Calculations with PET-MAD-S 1.6 in UPET 0.3.1 were performed for one candidate at a time, in order to identify among 11 crystals that contain hafnium one whose formation energy is -1.2941 eV/atom, within 0.0400 eV/atom. The volume per atom of each candidate, as known from earlier calculations, is listed in the following table.

```
candidate           volume per atom (Å³)
HfNbSiGe (Pmmm)                   17.252
ZrHfAl4 (F-43m)                   17.169
Hf2TiTaNbC5 (Imm2)                11.451
HfRuC (P-62m)                     12.403
Hf3Ta2NbC6 (C2/m)                 11.724
HfTa2N3 (P-3m1)                   10.991
BaLu2Hf (P-6m2)                   30.313
ZrHfTi2N2 (Pm)                    13.948
Hf2NbC2N (I4mm)                   11.784
ZrHfAl4C5 (R3m)                   11.924
ZrHf7Si8 (Pmmm)                   17.654
```

Earlier results for crystals that contain hafnium show that those with a larger volume per atom mostly have a higher formation energy. This relation was used to guide the choice of candidates.

1. The search was begun with ZrHf7Si8, for which -0.4579 eV/atom was obtained.
2. The target having been exceeded, HfTa2N3 was chosen for its smaller volume per atom of 10.991 Å³. Its calculation gave -1.3147 eV/atom.

This crystal was therefore identified as the one sought, after two runs.